This experiment determines, with PBE0@PBE in GPAW, the biaxial strain in the (110) plane at which Al2Ga3InP6 (P-4m2) has a band gap within 0.01 eV of 2.65 eV. The crystal structures had been relaxed beforehand with PBEsol. Only the settings -3, -2, -1 and 0 % are available for the calculations.

The first run is made at 0 % and gives 2.74 eV.

The first run used an end setting of the range and its result was too high, so only settings on one side remain. The next is −1 %, which gives 2.65 eV. This meets the target of 2.65 eV within the tolerance, and the search stops here.